Which of these 11 crystals of two elements has a volume per atom of 11.9 Å³, within 0.8 Å³? To answer that, the candidates were calculated one at a time with RPBE+D4 in GPAW 26.7.0.

Before starting, we already had the mean atomic mass for all candidates, given in the following table.

| candidate | structure | mean atomic mass (u) |
|---|---|---|
| MnS | zinc blende | 43 |
| ZrC | rock salt | 52 |
| GaF | zinc blende | 44 |
| YSb | rock salt | 105 |
| InAs | zinc blende | 95 |
| MoP | WC type | 63 |
| GaN | wurtzite | 42 |
| NiO | rock salt | 37 |
| PbTe | CsCl type | 167 |
| TaSe2 | CdI2 type | 113 |
| MgTe | zinc blende | 76 |

A helpful pattern from earlier work on crystals of two elements is that those with a higher mean atomic mass mostly have a larger volume per atom. We can use that to decide which candidate to try.

Starting with NiO, the calculated volume per atom is 9.4 Å³. The value is too low. Going to a higher mean atomic mass leads to ZrC at 52 u, which gives 12.8 Å³. A straight line through the last two results puts the target at a mean atomic mass of about 48 u. Of the crystals left, GaF comes nearest (44 u), and it gives 22.1 Å³. The result for GaF moved away from the target, against the rule of thumb, so the mean atomic mass is not all that counts. The search goes on. Since the result exceeds the target, the next candidate should have a lower mean atomic mass. GaN is chosen (42 u), and 11.7 Å³ is obtained. At 11.7 Å³, the result for GaN is within the tolerance, and the search stops after four runs.